At which biaxial strain in the (111) plane does the volume per atom of K2Sn2O3 (I2_13) come to 20.302 Å³, within 0.040 Å³? Calculations with PBEsol, performed in VASP 6.6.1, are used to answer this. Only the following settings can be evaluated: -0.8, 0, +0.8 and +1.6 %.

An initial run is made at 0 % and gives 20.537 Å³.

With the result too high, the next setting is chosen on the side indicated by physics: stretching a crystal usually gives it more volume. The run at -0.8 % returns 20.292 Å³.

This satisfies the tolerance, and the search is concluded.